For Si3Ge (P3m1), the question is which biaxial strain in the (0001) plane yields a Young's modulus of 152 GPa within 1 GPa. Calculations with PBEsol, carried out in Quantum ESPRESSO, provide the answer. No settings other than -3, -2, -1 and 0 % were considered in the runs.

We begin at 0 %, where the calculation yields 145 GPa. With the extreme setting already giving too low a value, the search can only proceed in one direction. The next run therefore uses -2 %, and the value it gives is 150 GPa. The last two runs, joined by a straight line, point to roughly -2.8 %. At -3 %, the closest setting available, the value is 153 GPa. The value falls within the tolerance, and the search stops here, having used three runs.

All runs mentioned in this section appear in the table below, listed chronologically.

| strain (%) | Young's modulus (GPa) |
|---|---|
| 0 | 145 |
| -2 | 150 |
| -3 | 153 |